We set out to find which of 12 crystals that contain titanium has a density of 9.59 g/cm³, within 0.20 g/cm³, calculating the density with PBE in VASP 6.6.1 for one candidate at a time.

Below, each candidate appears with its mean atomic mass, which was available from the outset.

```
candidate      structure  mean atomic mass (u)
TiAlCu2           P4/mmm                    50
Hf4TiC5             R-3m                    82
ZrHf2Ti4NbSi8       Pmm2                    60
ZrTiSn2O6           P4mm                    47
LiTiFeO4            Imm2                    25
TiO2            P4_2/nmc                    27
BaTiTe3         P6_3/mmc                   114
Ti3P2Te3           P-62m                    74
HfTi4Ta5Si6         Amm2                    90
LaTiAl2O6         P4/mmm                    34
ZrTi2TaSi8          C222                    49
TiMnZn2O6         P4/mmm                    33
```

For crystals that contain titanium, previous results indicate that the density tends to be higher where the mean atomic mass is higher, and the choice of the next candidate followed this trend.

Our starting point was ZrTi2TaSi8, for which the calculation gave 5.49 g/cm³. This is too low, so we turned next to a crystal with a higher mean atomic mass, namely HfTi4Ta5Si6, whose mean atomic mass is 90 u. It gave 9.49 g/cm³. This is the crystal that was sought, so the search ended here after two runs.